The task is to find which of 12 crystals of three elements has an electronic permittivity of 3.5, within 0.2. The electronic permittivity is calculated for one candidate at a time, with LDA in VASP.

We begin from the minimum direct gaps obtained in earlier calculations, shown for each candidate in the table that follows.

| candidate | minimum direct gap (eV) |
|---|---|
| CaClF (P4/nmm) | 5.3 |
| MgSnO3 (P4mm) | 1.5 |
| ZrHfO4 (Cmmm) | 3.6 |
| AlInO3 (R32) | 3.0 |
| Li2SeO3 (Cc) | 3.9 |
| MgHfO3 (P4mm) | 2.2 |
| Mg4Te3Se (P3m1) | 1.9 |
| MgZn2Se3 (P3m1) | 1.5 |
| Th2SeN2 (I4/mmm) | 1.7 |
| ZrTi3O8 (P2/m) | 2.0 |
| MgSnO3 (R-3) | 3.1 |
| LiGaO2 (P6_3/mmc) | 3.0 |

Within crystals of three elements, those with a larger minimum direct gap have in earlier results mostly shown a lower electronic permittivity, so the minimum direct gap serves as a guide when choosing among the candidates. The first candidate is MgSnO3 (R-3), whose electronic permittivity comes out at 3.8. The result is too high, so we pick Li2SeO3, which has a larger minimum direct gap of 3.9 eV. Its calculation gives 3.4. This crystal satisfies the target of 3.5, which ends the search.